Matching a required band gap across crystals that contain potassium

Using WC in SIESTA, we calculated the band gap for one candidate at a time in order to find which of 14 crystals that contain potassium reaches 4.09 eV within 0.20 eV.

Below, the candidates are listed together with their previously known mean atomic mass.

```
candidate,structure,mean atomic mass (u)
KLiCu2Te2,P-3m1,71.4
KNi2Se2,I4/mmm,62.9
KPb3,R-3m,165.2
KYO2,R-3m,40.0
KScO2,R-3m,29.0
KBiO2,R-3m,70.0
RbKBi2F8,P2/m,57.9
KMgZn3AsO3,Amm2,42.5
K2PtC2,P-3m1,59.5
KLaZr2O6,Amm2,45.6
K5AuI2O2,Pbam,67.8
KNaCl2,P4/mmm,33.2
Cs2KGaCl6,F-43m,58.7
KCuWCl6,F-43m,55.5
```

In previous work on crystals that contain potassium, crystals with a higher mean atomic mass were found for the most part to have a smaller band gap. This observation informed the order in which candidates were examined. The initial candidate was KNaCl2, whose band gap came out at 4.82 eV. With the result above the target, the search moved to KLaZr2O6, whose mean atomic mass is higher at 45.6 u, and obtained 3.01 eV. Fitting a straight line to the last two results suggests a mean atomic mass of roughly 38.2 u. KYO2, at 40.0 u, is the closest of the candidates left and gave 3.98 eV. This crystal thus satisfies the target of 4.09 eV and concludes the search.